For Ta2WMo2 (I4mm), we need the biaxial strain in the (001) plane at which its density comes to 14.626 g/cm³ within 0.030 g/cm³. We find it with PBE runs in CP2K. We can run at -1.5, -0.75, 0, +0.75 and +1.5 % only.

A first run at -0.75 % returns 14.892 g/cm³. It is known that stretching a crystal usually lowers its density. As the current value is too high, the search moves to 0 % and obtains 14.755 g/cm³. The linear estimate from the last two runs is about +0.71 %. At +0.75 %, the nearest setting available, the result is 14.616 g/cm³. That is close enough to the target of 14.626 g/cm³, and the search stops here.